Finding the pressure that gives Rb5PI2 (P4/mmm) a chosen lattice parameter a

Using PBE+D3(BJ) in Quantum ESPRESSO, I searched for the pressure at which Rb5PI2 (P4/mmm) has a lattice parameter a of 5.839 Å, with a tolerance of 0.030 Å. It should be said that runs could only be carried out at 0, 0.5, 1 and 2 GPa, and no intermediate settings were considered.

A first run was made at 0 GPa, and the result is 6.091 Å. It is known that pressure usually shortens the lattice parameters. As the result up to this point was too high, this pointed towards 1 GPa, which gave 5.818 Å.

This lies close enough to the target of 5.839 Å, and the search was therefore stopped after two runs. Interpolation between the runs places exactly 5.839 Å at about 0.923 GPa.